# Selection of a crystal by volume per atom from crystals of three elements

Which of 12 crystals of three elements has a volume per atom of 11.530 Å³, within 0.700 Å³? The volume per atom is calculated with PET-OMAD-S+D3(BJ) in UPET 0.3.1, one candidate at a time. The mean atomic mass of every candidate is already known and is listed below.

```
candidate         mean atomic mass (u)
W4Se3S5 (Pm)                     94.38
BaSeS (Cc)                       82.79
MgSiN2 (I-42d)                   20.10
GeSn3O8 (Immm)                   46.40
Na3TeF (Pm-3m)                   43.11
ZnCdTe2 (P3m1)                  108.25
Mg2SeS (P-4m2)                   39.91
B6P5N (Cm)                       19.48
Al2BP3 (Imm2)                    26.28
Si5SnC6 (Cm)                     27.60
MgTiN2 (R-3m)                    25.05
Hf2GeN4 (P2_1/m)                 69.38
```

Among crystals of three elements, a higher mean atomic mass has mostly gone with a larger volume per atom in earlier results. The search uses this as a guide.

The first candidate is B6P5N. Its volume per atom comes out as 10.271 Å³. Since the value is below the target, the search moves to a higher mean atomic mass. MgTiN2, at 25.05 u, yields 9.427 Å³. Contrary to the rule of thumb, MgTiN2 lies further from the target. Factors other than the mean atomic mass play a part. The search goes on. Since the value is below the target, the search moves to a higher mean atomic mass. Mg2SeS, at 39.91 u, yields 23.517 Å³. A straight line through the two latest results gives a mean atomic mass of about 27.27 u. Si5SnC6 comes nearest with 27.60 u, and its result is 10.999 Å³. The crystal meets the criterion, so no further candidate is needed. Total: four runs.